Among 11 crystals of space group F-43m, one is sought whose maximum zone-centre phonon frequency without LO shift lies within 30 cm⁻¹ of 1031 cm⁻¹. Candidates are calculated one after the other, using MACE-MPA-0 in MACE 0.3.16. The mean nearest-neighbour distances of the candidates come from earlier calculations. They are as follows.

| candidate | mean nearest-neighbour distance (Å) |
|---|---|
| KCaNbSnO6 | 2.182 |
| CaLiZn2 | 2.906 |
| MgCr4O8 | 1.964 |
| AlCo4W | 2.436 |
| BaCaNbFeO6 | 2.184 |
| SrLaAgTeO6 | 2.172 |
| SnSiO4 | 1.671 |
| InMo4Se8 | 2.518 |
| Mn2PdPt | 2.695 |
| CrCoCuPb | 2.707 |
| CsRbAgBiCl6 | 2.962 |

Among crystals of space group F-43m, those with a larger mean nearest-neighbour distance mostly have a lower maximum zone-centre phonon frequency without LO shift. The search uses this as a guide.

The first run is for MgCr4O8. Its maximum zone-centre phonon frequency without LO shift is 548 cm⁻¹.

The result is below the target. The next candidate should have a smaller mean nearest-neighbour distance. SnSiO4, at 1.671 Å, gives 1032 cm⁻¹.

That is close enough to 1031 cm⁻¹. This crystal is the one looked for.